Among 14 crystals of space group C2/m, one is sought with a mean nearest-neighbour distance of 2.2400 Å, within 0.0400 Å. Since each mean nearest-neighbour distance must be calculated with PET-OMat-S in UPET 0.3.1, the candidates are taken one by one.

The table below lists the candidates together with their mean atomic mass, which is already known.

| candidate | mean atomic mass (u) |
|---|---|
| Si3C2 | 22 |
| Co3IrSi8 | 49 |
| Al4Ni | 33 |
| Ge3Sn2Se5 | 85 |
| FeCo4 | 58 |
| CoNi3Pt2 | 104 |
| Ti3NbO8 | 30 |
| Al8Sn3C3 | 43 |
| W7Mo | 173 |
| Zr3CN2 | 52 |
| Al2NiCu3O6 | 33 |
| ScAl2Ga2N5 | 31 |
| Zr4Fe3Mo5 | 84 |
| NaLiS2 | 24 |

Earlier results for crystals of space group C2/m show that those with a higher mean atomic mass mostly have a larger mean nearest-neighbour distance. This guides the choice of the next candidate.

The search opens with Al2NiCu3O6. Its mean nearest-neighbour distance is 1.8692 Å. The value is below the target, which points to a higher mean atomic mass. Accordingly, Zr4Fe3Mo5 (mean atomic mass 84 u) is calculated and gives 2.7089 Å. From the last two results, a linear estimate places the target near a mean atomic mass of 56 u. FeCo4, with 58 u, is the nearest candidate left and gives 2.4663 Å. Since the value lies above the target, Al8Sn3C3 follows, with its lower mean atomic mass of 43 u. It yields 2.1550 Å. A straight line through the last two results puts the target at a mean atomic mass of about 47 u. Of the remaining candidates, Co3IrSi8 comes nearest (49 u), and it gives 2.3339 Å. After five runs, the search ends without a match. The results so far, together with the rule that guided the search, place the wanted crystal at a mean atomic mass between 43 u and 49 u, yet none of the remaining candidates falls within that interval. The closest result was obtained for Al8Sn3C3, at 2.1550 Å.